Calculations with GFN1-xTB in tblite 0.8.0 were performed for one candidate at a time, in order to identify among 10 crystals of space group P31m one whose effective electron mass is 0.498 mₑ, within 0.050 mₑ. Values of the band gap, obtained in earlier calculations, are available for all candidates and are listed below.

```
candidate   band gap (eV)
B6AsP2N3            0.697
B6P5N               2.445
Si3Ge2PbC6          2.229
Si5GeC6             2.833
B6As2PN3            0.298
B6AsN5              4.610
Si5SnC6             2.833
B6PN5               5.415
Cu6Br5Cl            2.126
Cu6BrCl5            1.849
```

Earlier results for crystals of space group P31m show that those with a larger band gap mostly have a larger effective electron mass. This relation was used to guide the choice of candidates.

The calculation for Cu6Br5Cl, taken first, gave 0.332 mₑ. This result is too low, so a candidate with a larger band gap was taken next: Si5GeC6, with a band gap of 2.833 eV. It gave 0.512 mₑ. This crystal is thus the one that was looked for, and no further candidates were calculated.